Target density for SiGe2Sn (P3m1): search over strain along [1-100] under uniaxial stress

At which strain along [1-100] under uniaxial stress does the density of SiGe2Sn (P3m1) come to 4.62 g/cm³, within 0.01 g/cm³? Calculations with PBE in GPAW 26.7.0 are used to answer this. Calculations are available only at the following settings: -3, -1.5, 0, +1.5 and +3 %.

A first calculation at 0 % gives 4.69 g/cm³. It is known that stretching a crystal usually lowers its density. As the value was too high, the search moved to +3 %, and the result was 4.61 g/cm³.

The result agrees with the target of 4.62 g/cm³ within the tolerance, so no further runs were made. By interpolation between the runs, the value 4.62 g/cm³ corresponds to about +2.63 %.